The aim is to find the uniaxial strain along x at which ZnS (wurtzite) has a shortest interatomic distance of 2.313 Å, within 0.001 Å. Each run is a PBEsol calculation in the unnamed code. Calculations are limited to -3, -1.2, -0.6 and 0 %.

At 0 %, the result is 2.319 Å. Value too high. The correction follows from the fact that stretching a crystal usually moves its atoms apart, so −0.6 % is run next and gives 2.314 Å. This is within the tolerance, and the search ends after two runs.